Which pressure brings the lattice parameter c of AlIn2SbAs2 (P3m1) to 10.5923 Å? We accept results within 0.0200 Å. Each run is done with SevenNet at the SevenNet-0 level. The list of possible settings is fixed: 0, 2, 4 and 6 GPa. Runs at other settings are not possible.

At 0 GPa, the first calculation gives 10.8849 Å. The search stands at a value that is too high. It is known that pressure usually shortens the lattice parameters. Following that, the next setting is 4 GPa. It gives 10.6489 Å. The last step went the right way but not far enough. The next run is further on, at 6 GPa. It gives 10.5476 Å. The search ends without a match. The target, 10.5923 Å, falls between the results for the neighbouring settings 4 GPa and 6 GPa. Both miss it by more than the tolerance. 6 GPa comes closest, at 10.5476 Å. Interpolating linearly gives about 5.1 GPa.